## A crystal with a set formation energy among crystals of four elements

One at a time, 14 crystals of four elements are calculated with revPBE in GPAW 26.7.0 until one reaches a formation energy of -0.9517 eV/atom, within 0.0600 eV/atom. For each candidate, the volume per atom from earlier calculations is as follows:

| candidate | structure | volume per atom (Å³) |
|---|---|---|
| Ba2LaPO6 | Fm-3m | 14.55 |
| Al2Ga6As7P | Cm | 23.98 |
| Zr6AlSiC4 | P-6m2 | 15.73 |
| AlInAsP | R3m | 25.36 |
| Hf3AsPS3 | P-6 | 20.44 |
| Si2Ge2PbC | P3m1 | 21.45 |
| AlIn2AsP2 | Cm | 25.79 |
| AlGa3Bi2P2 | Amm2 | 27.23 |
| Li2Y2MgSn | P-6m2 | 25.10 |
| MgZn2SeS2 | P3m1 | 22.85 |
| Hf6AlSiC4 | P-6m2 | 15.28 |
| HfTaCN | P3m1 | 11.68 |
| Y2MgAu2Sn | P3m1 | 24.42 |
| LaPb2PO6 | Fm-3m | 13.97 |

The choice draws on earlier results for crystals of four elements: there, a larger volume per atom usually comes with a higher formation energy.

The first candidate is AlGa3Bi2P2, with a formation energy of -0.1286 eV/atom. This is too high, so the next candidate has a smaller volume per atom: Si2Ge2PbC, at 21.45 Å³. It gives 0.3892 eV/atom. The result for Si2Ge2PbC moved away from the target, against the rule of thumb, so the volume per atom is not all that counts. The search goes on. Since the result lies above the target, HfTaCN comes next, with a smaller volume per atom of 11.68 Å³. Its value is -0.9769 eV/atom. That matches the target of -0.9517 eV/atom, so this is the crystal sought. The search ends after three runs.